The aim here is to find the strain along [100] under uniaxial stress at which the volume per atom of P2Se3 (P2_1/c) reaches 24.81 Å³, to within 0.03 Å³. This was done with calculations using PBE+D3(BJ) in VASP 6.6.1. In practice, runs were possible at the following settings and no others: -1.2, 0, +1.2 and +2.4 %.

A first run was made at 0 %, and the result is 24.58 Å³. It is known that stretching a crystal usually gives it more volume. As the result up to this point was too low, this pointed towards +2.4 %, which gave 24.99 Å³. A straight line through the last two runs reaches the target at about +1.3 %. The nearest available setting is +1.2 %, which gives 24.80 Å³. This lies close enough to the target of 24.81 Å³, and the search was therefore stopped after three runs.

The table below lists all of the runs described above, in the order in which they were carried out.

```
strain (%),volume per atom (Å³)
0,24.58
2.4,24.99
1.2,24.80
```